The aim here is to find the biaxial strain in the (0001) plane at which AlGa5N6 (P31m) has a band gap of 1.9 eV, give or take 0.1 eV. Each run uses PBEsol in Quantum ESPRESSO. For this, the options are 0, +1.5, +3 and +4.5 %, with nothing outside that list.

First up is 0 %, giving 2.2 eV. Run one used an extreme setting, and its value was too high. That leaves settings on one side only, and +1.5 % comes next, giving 2.1 eV. Drawing a straight line through the last two results puts the target near +4.5 %. We run the nearest available setting, +4.5 %, and get 1.6 eV. A linear estimate from the last two runs points to about +2.7 %. The closest setting we can use is +3 %, and it gives 1.9 eV. That is within tolerance of the target, so the search stops here after four runs.